Search over biaxial strain in the (0001) plane for the target maximum zone-centre phonon frequency without LO shift of GaSb (wurtzite)

At which biaxial strain in the (0001) plane does the maximum zone-centre phonon frequency without LO shift of GaSb (wurtzite) reach 216.68 cm⁻¹, within 0.60 cm⁻¹? We answer this with PBEsol calculations in VASP. The available runs cover -1, -0.5, 0, +0.5 and +1 % and no other settings.

A first run at +1 % returns 215.37 cm⁻¹.

An extreme setting gives the first value, and that value is too low. The search therefore continues on the one remaining side with +0.5 %, which returns 218.30 cm⁻¹.

Both neighbouring settings, +0.5 % and +1 %, miss the tolerance, although their results lie on either side of the target of 216.68 cm⁻¹. Of the two, +1 % is closer, with 215.37 cm⁻¹. A linear estimate puts the target at about +0.78 %.